Goal: a volume per atom of 16.14 Å³ (within 0.03 Å³) for TaNbP2 (Imm2), reached by changing the biaxial strain in the (001) plane. Calculations were done with PBE in GPAW. Runs were only possible at -2, -1, 0, +1 and +2 %.

The search began at 0 %. The result was 15.95 Å³. Because stretching a crystal usually gives it more volume and the last result was too low, the next setting followed directly: +2 %. Its run gave 16.29 Å³. Following a straight line through the last two points, the target should be reached near +1.1 %. We used +1 %, the nearest available setting, and obtained 16.12 Å³. It lay within the tolerance, and the search stopped there.